## Search over the share of Si replaced by Sn for a target band gap of ZrSi3O8 (Fmm2)

Calculations with r2SCAN in VASP 6.6.1 are used to find the share of Si replaced by Sn at which ZrSi3O8 (Fmm2) has a band gap of 3.2 eV, to within 0.1 eV. The geometries were taken from an earlier relaxation with PBE. Calculations are available for 0, 33.3, 66.7 and 100 % only.

The first calculation, at 0 %, results in 5.4 eV. Since the value at the extreme setting was already too high, the search is limited to the settings on one side. 33.3 % is tried next and gives 4.1 eV.

The target is estimated at about 56 % by a straight line through the last two points. A run at 66.7 %, the nearest available setting, gives 3.6 eV. A linear estimate from the last two runs places the target at about 93 %, so the nearest available setting, 100 %, is used. It gives 3.2 eV. This meets the target: at 100 %, 3.2 eV is obtained, after four runs in all.